Finding the pressure at which H4CN2O (Pnma) reaches a target lattice parameter c

We sought the pressure at which the lattice parameter c of H4CN2O (Pnma) reaches 4.5637 Å, within 0.0200 Å, using HSE06+D3 calculations in VASP 6.6.1. Within this study, runs can be made at 0, 2, 4 and 6 GPa and at no other setting.

The first run, at 0 GPa, gives 4.8636 Å.

At this stage the result was too high. It is known that pressure usually shortens the lattice parameters, so 2 GPa was chosen next, giving 4.7065 Å.

At 4 GPa, the setting closest to the linear estimate of 3.8 GPa, the result is 4.6271 Å.

The linear estimate from the last two runs is about 5.6 GPa. Choosing the nearest setting, 6 GPa, gives 4.5608 Å.

Since this result is within the tolerance, no further runs were needed. In total, the search took four runs.